**Be2C (antifluorite): finding the biaxial strain in the (110) plane that gives the wanted static permittivity**

At what biaxial strain in the (110) plane does the static permittivity of Be2C (antifluorite) come to 14.70 within 0.08? I determined this with PBEsol calculations in VASP. The available runs cover 0, +0.8, +1.6 and +2.4 % and nothing in between.

I start at 0 % and get 14.45. My first run used a setting at one end of the available range, and the value came out too low. That left only the settings on one side. I ran +0.8 % next, and it gave 14.85. The search ends without a match. The target, 14.70, falls between the results for the neighbouring settings 0 % and +0.8 %, and neither of them is close enough. I list +0.8 % as the nearest, with 14.85. Interpolating linearly between the two, I would expect the target at about +0.50 %.